The search described here concerns the strain along [1-100] under uniaxial stress at which the volume per atom of CaZnFe4O8 (R3m) attains 11.267 Å³, allowing a deviation of 0.006 Å³. It relies on calculations with PBE, run in VASP 6.6.1. Only the settings -4.5, -3, -1.5 and 0 % are accessible to calculation.

The first run, at 0 %, gives 11.284 Å³. It is known that stretching a crystal usually gives it more volume. As the value at this stage is too high, the search proceeds to -3 %, which gives 11.192 Å³. The target is enclosed by the values obtained at -3 % and 0 %. A run at -1.5 %, situated between the two, produces 11.254 Å³. The settings -1.5 % and 0 % are adjacent among those available, and the target of 11.267 Å³ lies between their results, yet neither result falls within the tolerance. The closer of the two is -1.5 %, with 11.254 Å³. Linear interpolation between the two results places the target at about -0.9 %.